Using Quantum ESPRESSO 7.5 and PBEsol, the band gap is calculated for candidates from a set of 13 films that contain magnesium, one at a time, until a value within 0.10 eV of 2.14 eV is found.

Values of mean nearest-neighbour distance for all candidates are available from earlier calculations and are given in the table.

```
candidate        crystal structure                    film  mean nearest-neighbour distance (Å)
MgS(001)                 rock salt                  10.4 Å                                2.550
YMgAu2(110)                      –   9 Å, Y at the surface                                2.840
Mg4InSb(11-20)                R-3m                   9.5 Å                                2.818
MgSiN2(11-20)                  R3m                   6.2 Å                                1.761
MgSiO3(001)                   C2/c                   7.4 Å                                1.695
Mg4CdO5(010)                  Immm                   8.7 Å                                2.125
MgZn3O4(11-20)                P3m1                   8.1 Å                                1.920
MgCd3Se2S2(010)                 Cm                   4.2 Å                                2.450
MgGaAu2(10-10)            P6_3/mmc                   7.6 Å                                2.638
Ba2MgSO6(110)                Fm-3m                  11.0 Å                                1.944
MgTiO3(11-20)                  R-3                  10.1 Å                                1.884
CaMgSi(001)                   Pnma                   4.1 Å                                2.711
CaMgTe2(110)                     –  9 Å, Mg at the surface                                2.906
```

Selection rule, valid for films that contain magnesium: a larger mean nearest-neighbour distance mostly indicates a smaller band gap, according to earlier results. Candidate 1: MgSiO3(001). Calculated band gap: 3.09 eV. The value is too high. Mg4CdO5(010), with its larger mean nearest-neighbour distance of 2.125 Å, is calculated next and yields 2.19 eV. This is the crystal that was looked for. No further candidates are examined.